Worked solution: matching the lattice parameter a of SrTiO3 (cubic perovskite) by choice of pressure

The task is to find the pressure that brings the lattice parameter a of SrTiO3 (cubic perovskite) to 3.887 Å within 0.001 Å. I use r2SCAN in the unnamed code for each run. Runs are only possible at 0, 1.5, 3 and 4.5 GPa.

The first run, at 0 GPa, gives 3.907 Å.

3 GPa is the next setting I try, because the value is too high and pressure usually shortens the lattice parameters. It yields 3.887 Å.

That is close enough to the target of 3.887 Å, and I stop.